Tuning the band gap of Si (Cmcm) through the biaxial strain in the (001) plane

The task is to find the biaxial strain in the (001) plane at which Si (Cmcm) has a band gap of 1.733 eV, to within 0.009 eV, using calculations with SCC-DFTB in DFTB+. You are limited to the settings -2.25, -1.5, -0.75 and 0 %, and no runs can be made at values in between.

The first calculation, at 0 %, yields 1.542 eV. Run one took an extreme setting and fell short. Settings on one side are all that is left. Trying -1.5 % gives 1.671 eV. A straight line through the last two runs reaches the target at about -2.22 %. The nearest available setting is -2.25 %, and it gives 1.729 eV. The result is within the accepted tolerance, so we can stop.

Here are all the runs from this section, listed in the order they were carried out.

| strain (%) | band gap (eV) |
|---|---|
| 0 | 1.542 |
| -1.5 | 1.671 |
| -2.25 | 1.729 |